Tuning the biaxial strain in the (0001) plane to reach a chosen basal-plane product of resistivity and mean free path in TiB2 (P6/mmm)

The goal is a basal-plane product of resistivity and mean free path of 26.75 ×10⁻¹⁶ Ω m² for TiB2 (P6/mmm), within 0.30 ×10⁻¹⁶ Ω m². We look for the biaxial strain in the (0001) plane that gives it. The runs use PBE in VASP 6.6.1. The catch is that runs exist for -1, 0, +1 and +2 % and for nothing in between.

Start with 0 %. The value comes out at 20.86 ×10⁻¹⁶ Ω m².

The value is below the target. We do not yet know the direction, so the next run is at +2 %. That gives 26.59 ×10⁻¹⁶ Ω m².

This is close enough to 26.75 ×10⁻¹⁶ Ω m². We are done, after two runs.